Finding the pressure that gives ScAl2 (cubic Laves) a target density

I wanted to find the pressure at which the density of ScAl2 (cubic Laves) reaches 3.29 g/cm³, within 0.02 g/cm³, using PBEsol calculations in GPAW. Only the settings 0, 3, 6 and 9 GPa are open to me for calculations.

Starting point: 0 GPa, result 3.08 g/cm³. So far the result is too low. It is known that pressure raises the density. On that basis I continued with 6 GPa, which gave 3.26 g/cm³.

The last step went the right way but not far enough, so I ran 9 GPa next. It gave 3.34 g/cm³. I found no setting that gives 3.29 g/cm³ within the tolerance. The settings 6 GPa and 9 GPa are adjacent, and their results lie on either side of the target without reaching it. Of the two, 6 GPa comes closest with 3.26 g/cm³. Interpolating linearly, the target would be reached at about 7.1 GPa.